## Finding the biaxial strain in the (001) plane that gives TaNbV2N4 (Pmm2) a chosen mean nearest-neighbour distance

We asked at which biaxial strain in the (001) plane the mean nearest-neighbour distance of TaNbV2N4 (Pmm2) reaches 2.151 Å, to within 0.001 Å, and answered this with PBE calculations in CP2K 2026.2. The setting can take only the values 0, +1, +2 and +3 %, and no other values were available for the calculations.

We started at +2 %, which gives 2.159 Å. Our value is too high. We know that stretching a crystal usually moves its atoms apart, so the next setting to try is 0 %, and it yields 2.139 Å. The linear estimate based on the last two runs is about +1.2 %. At +1 %, the nearest setting available, the result is 2.151 Å. The result falls within the tolerance, which completes the search after three runs.